**Using biaxial strain in the (010) plane to steer WMo3S8 (Pmm2) toward a chosen mean nearest-neighbour distance**

We look for the biaxial strain in the (010) plane that brings the mean nearest-neighbour distance of WMo3S8 (Pmm2) to 2.414 Å, within 0.001 Å, calculating each setting with r2SCAN+D3(BJ) in VASP. The settings available for the runs are -1, 0, +1 and +2 %, and no others.

We start at 0 % and get 2.400 Å.

Because stretching a crystal usually moves its atoms apart and the current value is too low, the next setting to try is +1 %. This yields 2.407 Å.

A linear estimate based on the last two runs gives +2.0 %. Next is +2 %, the closest available setting, with a result of 2.414 Å.

That result is close enough to the target of 2.414 Å, and we stop after three runs.